Calculations with vdW-DF2 in SIESTA, one candidate at a time, are used to find which of 10 crystals that contain tantalum has a Fermi velocity of 5.3 ×10⁵ m/s, within 0.1 ×10⁵ m/s. The atomic positions and cell shapes come from an earlier relaxation with PBEsol. For each candidate, the mean atomic mass is known in advance. It is listed here.

```
candidate	structure	mean atomic mass (u)
TaIr3	Cu3Au type	189
TaCo3	Cu3Au type	89
TaWN2	P3m1	98
TaRh3	Cu3Au type	122
TaRu3	Cu3Au type	121
TaGe3	I4/mmm	100
TiTa2	P-3m1	137
TaNi3	I4/mmm	89
Mg2ScTa	Pmm2	69
TaMoC2	Imm2	75
```

Earlier calculations on crystals that contain tantalum show that the Fermi velocity mostly increases with the mean atomic mass. This rule, which we apply only to crystals that contain tantalum, guides the choice. Our first choice is TaRu3, which gives 4.9 ×10⁵ m/s. We are below the target, so we move to TaRh3, with a higher mean atomic mass of 122 u. Its result is 5.3 ×10⁵ m/s. That matches the target of 5.3 ×10⁵ m/s, and the search is complete.